Controlling the maximum zone-centre vibration frequency of Na2In3Pb3 (Pmmm) through the share of Pb replaced by Sn

To determine the share of Pb replaced by Sn at which Na2In3Pb3 (Pmmm) attains a maximum zone-centre vibration frequency of 158.4 cm⁻¹, within 0.7 cm⁻¹, a series of PET-OMat-S calculations was carried out in UPET. Calculations are available only at 0, 33.3, 66.7 and 100 %, so the search is confined to these settings.

A first run at 33.3 % produces 156.8 cm⁻¹. To learn how the value responds, a second run at 0 % follows the first, too low, result. It gives 150.6 cm⁻¹. The value moved away from the target, and the search therefore turns to 100 %, on the opposite side, yielding 163.6 cm⁻¹. A straight line through the last two results reaches the target at about 60 %. The nearest available setting is 66.7 %, which gives 158.7 cm⁻¹. That result falls within the tolerance, which brought the search to an end.